Here the target is a c-axis product of resistivity and mean free path of 9.12 ×10⁻¹⁶ Ω m² for Ti (hcp), within 0.05 ×10⁻¹⁶ Ω m², and the quantity we vary is the pressure. Calculations are done with PBEsol in the unnamed code. Keep in mind that calculations are available only at 0, 3, 6, 9 and 12 GPa, so the answer has to be one of these settings.

The first run, at 3 GPa, gives 9.50 ×10⁻¹⁶ Ω m². Since the result lies above the target and a single run shows no trend, we add a run at 0 GPa. It gives 9.81 ×10⁻¹⁶ Ω m². Fitting a straight line to the last two results suggests 6.7 GPa. Rounding to the nearest available setting, we run 6 GPa and get 9.31 ×10⁻¹⁶ Ω m². The linear estimate through the last two runs is about 8.3 GPa. At 9 GPa, the nearest setting available, the result is 9.09 ×10⁻¹⁶ Ω m². That is within the tolerance, which ends the search after four runs.

For reference, here are all the runs in the order they were carried out.

\begin{tabular}{lr}
\hline
pressure (GPa) & c-axis product of resistivity and mean free path (×10⁻¹⁶ Ω m²) \\
\hline
3 & 9.50 \\
0 & 9.81 \\
6 & 9.31 \\
9 & 9.09 \\
\hline
\end{tabular}